# Exercise: setting the pressure of CdTe (zinc blende) by changing the biaxial strain in the plane normal to [111]

In this exercise, we look for the biaxial strain in the plane normal to [111] at which CdTe (zinc blende) has a pressure of 0.24 GPa, to within 0.09 GPa. The calculations use LDA in the unnamed code. In this exercise, calculations are limited to -2.5, -2.08, -1.67, -1.25, -0.83, -0.42, +0.42, +0.83 and +2.08 %.

Starting at -2.5 %, we obtain 1.38 GPa. So far the value is too high. Since stretching a crystal lowers the pressure in it, the next run uses -2.08 %, which gives 1.14 GPa. The linear estimate from the last two runs is about -0.51 %. Of the available settings, -0.42 % is nearest. It gives 0.22 GPa. This lies within the tolerance of the target, so no further runs are needed.